For Al5Ni2Ru3 (P2/m), the biaxial strain in the (001) plane that gives a volume per atom of 13.16 Å³, within 0.02 Å³, is sought with MACE-MPA-0 calculations in MACE. Runs can be made at -0.75, 0, +0.75 and +1.5 % and at no other settings.

The first run, at 0 %, gives 13.04 Å³. Because stretching a crystal usually gives it more volume, a value that is too low points to +1.5 %. That setting gives 13.29 Å³.

A linear estimate from the last two runs puts the target near +0.72 %. The closest setting, +0.75 %, yields 13.16 Å³. The result lies within tolerance, and the search is complete after three runs.